At which pressure does the volume per atom of Ag (R-3m) come to 17.6 Å³, within 0.1 Å³? I settle this with MACE-MPA-0 calculations in MACE 0.3.16. The protocol allows runs at 0, 2, 4 and 8 GPa and at no other settings.

At 4 GPa, the first calculation yields 17.3 Å³.

The last run left the value too low. Given that pressure lowers the volume per atom, the next setting should be 0 GPa. With it I get 18.0 Å³.

I estimate the target at about 2.3 GPa with a straight line through the previous two runs. Running at 2 GPa, the nearest setting, I obtain 17.6 Å³.

This is close enough to 17.6 Å³, so no further run is needed.